### Screening of crystals of two elements for a target elastic constant C12

The 11 candidates are crystals of two elements, and the aim is an elastic constant C12 of 40.71 GPa within 6.00 GPa. Calculations use LDA in GPAW, one candidate per run.

The candidates and their volume per atom, taken from earlier calculations:

```
candidate     structure  volume per atom (Å³)
HgTe        zinc blende                 33.23
GeS                 R3m                 18.70
K2Te       antifluorite                 41.43
CoBi          NiAs type                 17.44
ScP           rock salt                 17.59
GaAg          CsCl type                 16.21
SiGe               R-3m                 20.95
MgB2             P6/mmm                  9.19
InN         zinc blende                 14.97
TaMo          CsCl type                 15.94
NbAu7             Im-3m                 16.94
```

The choice was guided by earlier results for crystals of two elements: where the volume per atom is larger, the elastic constant C12 is mostly lower. The first candidate is GaAg, with an elastic constant C12 of 104.67 GPa. Since the last value exceeds the target, a candidate with a larger volume per atom is chosen. SiGe (20.95 Å³) gives 47.95 GPa. Too high. Next comes HgTe, whose volume per atom is larger (33.23 Å³). Result: 42.17 GPa. This crystal meets the target. The search was completed in three runs.